We have 11 crystals of space group P3m1 and want one whose minimum optical phonon frequency is 128.84 cm⁻¹, give or take 2.00 cm⁻¹. The minimum optical phonon frequency is calculated with the unnamed code at the PBE level, one crystal at a time. Here is the mean nearest-neighbour distance of each candidate, as found in earlier calculations.

```
candidate	mean nearest-neighbour distance (Å)
Cd6TeSe4S	2.670
Si3Ge13	2.451
ZnCd5SeS5	2.539
CdHgTeS	2.663
MgBe3O4	1.665
BSbP2	2.168
Ga5In3N8	1.998
Zn6TeSe4S	2.470
ZnPbTeSe	2.716
YGa5N6	1.992
Hg6TeSe4S	2.696
```

Among crystals of space group P3m1, a larger mean nearest-neighbour distance has mostly gone with a lower minimum optical phonon frequency in earlier results, and this helps us decide what to try next.

First, Ga5In3N8: the calculation gives 43.94 cm⁻¹. That falls short of the target, so we choose a candidate with a smaller mean nearest-neighbour distance, namely MgBe3O4 at 1.665 Å. The calculation gives 128.46 cm⁻¹. That is close enough to the target of 128.84 cm⁻¹, so the search ends with this crystal.